# The minimum direct gap of crystals of space group Pm and the search for a match

Which of 10 crystals of space group Pm comes to a minimum direct gap of 0.704 eV, within 0.040 eV, is found by calculating the candidates one after another with r2SCAN+D3(BJ) in GPAW.

The starting point is the volume per atom of each candidate, which earlier calculations have already supplied:

```
candidate       volume per atom (Å³)
ZrSeS2                          22.0
Hf2Se3S                         24.4
Ga4Te3Se                        28.9
In8Te3Se3S2                     30.9
GaIn3TeSe3                      29.5
Mo2SeS3                         18.4
Al2Ga6Te3Se3S2                  26.0
ZrPtSe2S2                       21.9
MgSnO2                          15.7
GaIn3S4                         24.9
```

Among crystals of space group Pm, a larger volume per atom has mostly gone together with a smaller minimum direct gap in earlier results, and the search makes use of this. We start with Ga4Te3Se. Its minimum direct gap is 0.892 eV. The last result lies above the target, which calls for a larger volume per atom. The candidate In8Te3Se3S2, at 30.9 Å³, yields 0.702 eV. This result is within the tolerance, and so this crystal is the answer to the search.